The aim was to find the biaxial strain in the (001) plane at which the volume per atom of Cs2SnI3Br3 (Fmm2) reached 44.9 Å³, within 0.1 Å³. Calculations with PBE in CP2K were used to answer this. The workflow allowed runs at 0, +0.75, +1.5 and +2.25 % and at no other settings.

The first run, at +1.5 %, gave 45.6 Å³.
At this point the result was too high. It is known that stretching a crystal usually gives it more volume. The search therefore moved to +0.75 %, which gave 45.3 Å³.
The last two runs, joined by a straight line, pointed to about -0.25 %. At 0 %, the closest available setting, the result was 44.9 Å³.
The tolerance was met at this point, and the search ended.